## Screening tin-doped crystals that contain silicon for a specified change in volume per atom

Out of 10 tin-doped crystals that contain silicon, I looked for one with a change in volume per atom of 0.80 %, within 0.03 %. Each candidate was calculated in turn using SevenNet-0 in SevenNet.

For each of the candidates, the distance to the site's neighbours is known from previous calculations. These values are given below.

```
candidate  crystal structure                      defect  mean distance to neighbours (Å)
Pt2SiGe                 Pmma  Sn-doped, cell of 32 atoms                           2.6965
SiGe2                   C2/m  Sn-doped, cell of 24 atoms                           2.5791
WSiGe                   I4mm  Sn-doped, cell of 27 atoms                           2.7635
SiO2                    C2/c  Sn-doped, cell of 24 atoms                           1.9374
SiC                 wurtzite  Sn-doped, cell of 48 atoms                           2.0972
Hf3Si2                P4/mbm  Sn-doped, cell of 30 atoms                           2.8677
MoSiGe                  I4mm  Sn-doped, cell of 27 atoms                           2.7465
BaPdSiGe2               I4mm  Sn-doped, cell of 25 atoms                           2.7649
SrGaSiH                 P3m1  Sn-doped, cell of 36 atoms                           2.0816
Ta2Si                 I4/mcm  Sn-doped, cell of 24 atoms                           3.1017
```

Among tin-doped crystals that contain silicon, previous results show that the change in volume per atom is mostly smaller where the distance to the site's neighbours is larger, so the choice was guided by the distance to the site's neighbours.

For the first candidate, Sn-doped MoSiGe, the change in volume per atom is 1.50 %. Since the result is too high, I moved to Sn-doped Hf3Si2, whose distance to the site's neighbours is larger at 2.8677 Å, and this gives 1.94 %. For Sn-doped Hf3Si2 the value went the wrong way, which shows that the distance to the site's neighbours does not decide everything. The search carries on from here. Since the result is too high, I moved to Sn-doped Ta2Si, whose distance to the site's neighbours is larger at 3.1017 Å, and this gives 0.81 %. As this falls within the tolerance, this crystal is the one sought, and no further crystals were examined.